I want to know at which thickness of a film with (110) faces the band gap of ZnTe (zinc blende) comes to 1.964 eV, within 0.030 eV. To find out, I run LDA calculations in CP2K. For this question, I am limited to 4.3, 8.6, 12.8 and 17.1 Å.

The first run, at 4.3 Å, gives 2.388 eV. Since I began at an extreme setting and the value was too high, every remaining candidate lies on one side of it. I therefore move to 12.8 Å and obtain 1.794 eV. Somewhere between 4.3 Å and 12.8 Å the target must be reached, so I run 8.6 Å next. The result is 1.985 eV. This is within the tolerance, so the search ends here.